### Determination of the pressure at which ZrN (rock salt) attains a specified volume per atom

A value of the pressure is sought for which ZrN (rock salt) has a volume per atom of 12.16 Å³, within 0.02 Å³. The volume per atom is calculated with CHGNet 0.3.0 using the chgnet package. Calculations are available only at the settings 0, 2, 4, 6 and 8 GPa.

A first calculation is made at 4 GPa, with the result 12.04 Å³. So far the value is too low. It is known that pressure lowers the volume per atom, and the search is therefore moved to 2 GPa, where 12.15 Å³ results. The result agrees with the target, 12.16 Å³, to within the tolerance. The search is therefore stopped.